### Crystals that contain sulfur: which one has the wanted density

This search covers 13 crystals that contain sulfur. The goal is a density of 7.532 g/cm³, within 0.200 g/cm³. Each candidate is calculated in turn with PET-OMat-S+D3(BJ) in UPET 0.3.1.

For every candidate, the mean atomic mass is already available. The list follows.

| candidate | structure | mean atomic mass (u) |
|---|---|---|
| ZrHf3Se3S5 | Cm | 85.3 |
| YPS4 | I-4 | 41.4 |
| ZnS | wurtzite | 48.7 |
| ZrSn2S6 | C2/m | 57.9 |
| Y4MgZnS8 | F-43m | 50.1 |
| In4TeSe2S | R3m | 97.1 |
| CdCu2SnS4 | I-42m | 60.8 |
| WMo3S8 | Cm | 60.7 |
| Li6HS2I | C2 | 23.4 |
| Bi6Sb2Te10SeS | P1 | 144.2 |
| Mo3TeSeS4 | Cm | 69.2 |
| WMoSe2S2 | P-6m2 | 83.6 |
| SbSI | Pnma | 93.6 |

Among crystals that contain sulfur, a higher mean atomic mass usually goes with a higher density. The search uses this to pick the next candidate.

Candidate one is CdCu2SnS4. Its calculated density is 4.847 g/cm³. The last result is too low. A higher mean atomic mass should help, so In4TeSe2S (97.1 u) is calculated. It gives 5.409 g/cm³. This is too low. So a crystal with a higher mean atomic mass is next: Bi6Sb2Te10SeS, with 144.2 u. It gives 7.369 g/cm³. This crystal is the one that was searched for.